At what strain along [100] under uniaxial stress is the mean nearest-neighbour distance of HfTiO4 (Pc) equal to 1.920 Å, within 0.001 Å? We answer with MACE-MPA-0+D3(BJ) runs in MACE. The available settings are limited to -1, -0.5, 0, +0.5 and +1 %.

Start at −0.5 %: the result is 1.916 Å. The value is too low. We know that stretching a crystal usually moves its atoms apart, so 0 % is the setting to try, and it yields 1.918 Å. A linear estimate gives about +0.50 %. The nearest setting that can be run is +0.5 %. It gives 1.920 Å. This matches 1.920 Å within the tolerance, which ends the search.